The strain normal to the plane of PdBi (Cmc2_1) depends on the biaxial strain in the (100) plane. We look for the biaxial strain in the (100) plane at which it equals 1.2 %, within 0.2 %. All runs use PBEsol in VASP. The calculations are limited to the settings -1.6, -0.8, +0.8 and +1.6 %.

At +1.6 %, the calculation gives −2.3 %.

Physics helps here: a crystal that is stretched in a plane usually gets thinner across it. The current value is too low. So we move to −0.8 %. Its result is 1.2 %.

This lies within the tolerance, so we are done.